The aim is to find, among 15 crystals that contain cobalt, a crystal with a mean nearest-neighbour distance of 2.472 Å, accepted within 0.020 Å. Each candidate is calculated separately with MACE-MPA-0, using MACE.

The mean atomic mass of each candidate is already known and is listed below.

\begin{tabular}{lrr}
\hline
candidate & structure & mean atomic mass (u) \\
\hline
CoNi2Cu4Pt & P4/mmm & 78.2 \\
Co2SiGe & Pmn2\_1 & 54.6 \\
ScNbCo2Sb2 & R3m & 83.2 \\
MnFe2Co3Ni6 & Pmm2 & 58.0 \\
CoNi & P4/nmm & 58.8 \\
MnCoTeC & Pmn2\_1 & 63.4 \\
AlCo3 & Immm & 50.9 \\
FeCoB2 & Amm2 & 34.1 \\
MnFe2Co2Ni7 & P2/m & 57.9 \\
MnCoSeS & P-6m2 & 56.2 \\
CoIr2Si6 & P-3m1 & 68.0 \\
Fe2CoPt & Pmmm & 91.4 \\
GaCoCu2 & Heusler & 63.9 \\
Co3NiSi3Ge & Pm & 49.0 \\
Co2NiIr & Pmmm & 92.2 \\
\hline
\end{tabular}

In earlier results for crystals that contain cobalt, the mean nearest-neighbour distance mostly rises with the mean atomic mass, so that a higher mean atomic mass goes with a larger mean nearest-neighbour distance. The candidates are chosen accordingly. The search begins with MnFe2Co2Ni7, which gives 2.494 Å. The last result exceeds the target, so MnCoSeS is calculated next, with a lower mean atomic mass of 56.2 u. It gives 2.479 Å. With this result inside the tolerance, the crystal is identified, and the workflow stops after two runs.